Screening crystals that contain carbon for a set minimum direct gap

Which of 11 crystals that contain carbon has a minimum direct gap of 4.10 eV, within 0.10 eV? We calculate the minimum direct gap with PBEsol in GPAW, one candidate at a time. For the geometry, we relied on structures that had already been relaxed with PBE. For every candidate, the mean atomic mass is known in advance and listed below.

```
candidate   structure  mean atomic mass (u)
SiSnCO6            P2                 28.31
Si3C               R3                 24.07
CaCO3            R-3c                 20.02
Ca2SiCO6          R32                 21.62
HfSi2C3        P6_3mc                 45.12
Si2GeC3        P6_3mc                 27.47
TiSiC2          P-4m2                 24.99
HfTiSi8C10         Cm                 28.56
Sc2SeC            R3m                 45.22
CdCO3            R-3c                 34.48
Si2GeCO8           P3                 22.40
```

We can use what earlier results tell us about crystals that contain carbon. In these, the ones with a higher mean atomic mass mostly have a smaller minimum direct gap, and this steers the search.

1. Starting with Si2GeC3, we find a minimum direct gap of 3.13 eV.
2. The value lies below the target, so we turn to Si2GeCO8, whose mean atomic mass of 22.40 u is lower. It comes out at 4.11 eV.

This crystal matches the target of 4.10 eV, so the search ends after two runs.